Controlling the maximum zone-centre phonon frequency without LO shift of Sc2InN3 (P-3m1) through the strain along [0001] under uniaxial stress

We searched for the strain along [0001] under uniaxial stress that brought the maximum zone-centre phonon frequency without LO shift of Sc2InN3 (P-3m1) to 624.16 cm⁻¹, within 0.80 cm⁻¹, using r2SCAN calculations performed with the unnamed plane-wave code. The grid of settings comprised -2, -1, 0, +1 and +2 % only.

The search began at 0 %, where the value was 633.15 cm⁻¹. Since the value was above the target and one run gave no indication of direction, a second calculation was performed at -1 %, yielding 636.81 cm⁻¹.

A linear estimate from the last two runs placed the target near +2.5 %, so the next run was made at +2 %, the closest available setting. It gave 624.63 cm⁻¹. This lay close enough to the target of 624.16 cm⁻¹, and the search stopped after three runs.